The aim is to establish, by PET-OMat-S calculations in UPET, the pressure at which the volume per atom of CdFe4PbB4 (Cmmm) equals 10.9 Å³ to within 0.1 Å³. The settings that can be calculated are 0, 4, 8 and 16 GPa. Values in between cannot be run.

Starting at 0 GPa, the value obtained is 11.3 Å³. Because pressure lowers the volume per atom, a value that is too high points towards 8 GPa. That setting is run next and yields 10.6 Å³. A straight line through the last two runs suggests 4.6 GPa. The nearest setting that can be used is 4 GPa, giving 10.9 Å³. The value falls within tolerance, which concludes the search after three runs.

All calculations referred to above are set out below in the order performed.

```
pressure (GPa)  volume per atom (Å³)
0                               11.3
8                               10.6
4                               10.9
```